Target: a mean nearest-neighbour distance of 2.628 Å for ZnTe (zinc blende), to within 0.003 Å, by varying the thickness of a film with (110) faces. Calculations were done with PBE in VASP. The settings open to us are limited to 4.4, 8.7, 13.1 and 17.5 Å.

The run at 17.5 Å comes out at 2.648 Å.

Starting from an extreme setting gave a value above the target. That leaves only the settings on one side, and 13.1 Å comes next, at 2.640 Å.

The change was in the right direction but too small, so the next run is at 8.7 Å, giving 2.627 Å.

Close enough to 2.628 Å, so the search is complete.

The table below summarises each run in turn, in the order carried out.

\begin{tabular}{lr}
\hline
thickness (Å) & mean nearest-neighbour distance (Å) \\
\hline
17.5 & 2.648 \\
13.1 & 2.640 \\
8.7 & 2.627 \\
\hline
\end{tabular}